We look among 10 crystals that contain arsenic for one with an effective electron mass of 0.619 mₑ, within 0.030 mₑ. The effective electron mass is calculated for one candidate at a time, with PBEsol in VASP. We used structures relaxed with PBE. The table lists the minimum direct gap of each candidate, taken from earlier calculations.

```json
[
  {"candidate": "Al3Ga2As5 (R3m)", "minimum direct gap (eV)": 0.8},
  {"candidate": "ScAlAs2 (R3m)", "minimum direct gap (eV)": 1.6},
  {"candidate": "AlGa4As5 (I-4m2)", "minimum direct gap (eV)": 0.4},
  {"candidate": "AlGa2As2P (P3m1)", "minimum direct gap (eV)": 0.7},
  {"candidate": "Tl3AsSe2S (Cm)", "minimum direct gap (eV)": 0.9},
  {"candidate": "Na3AsSe4 (P-42_1c)", "minimum direct gap (eV)": 0.5},
  {"candidate": "VBi2AsO8 (I-4)", "minimum direct gap (eV)": 2.4},
  {"candidate": "Zr2Fe2AsI (R3m)", "minimum direct gap (eV)": 0.5},
  {"candidate": "Al4AsP3 (Amm2)", "minimum direct gap (eV)": 1.3},
  {"candidate": "Cs2AgAsCl6 (Fm-3m)", "minimum direct gap (eV)": 2.2}
]
```

The choice follows a trend from earlier results for crystals that contain arsenic: where the minimum direct gap is larger, the effective electron mass is mostly larger.

The search begins with AlGa2As2P, which gives 0.065 mₑ. Since the value is too low, we try Al4AsP3. Its minimum direct gap of 1.3 eV is larger. The result is 0.303 mₑ. A linear estimate from the last two results points to a minimum direct gap near 2.1 eV. The closest remaining candidate is Cs2AgAsCl6 (2.2 eV). Its result is 0.332 mₑ. Below the target, the search moves to a larger minimum direct gap and takes VBi2AsO8 (2.4 eV). This gives 2.301 mₑ. We report a negative result. Based on the data and the selection rule, the sought crystal should have a minimum direct gap from 2.2 eV to 2.4 eV. The remaining candidates all lie outside this interval. Cs2AgAsCl6 came closest, with 0.332 mₑ.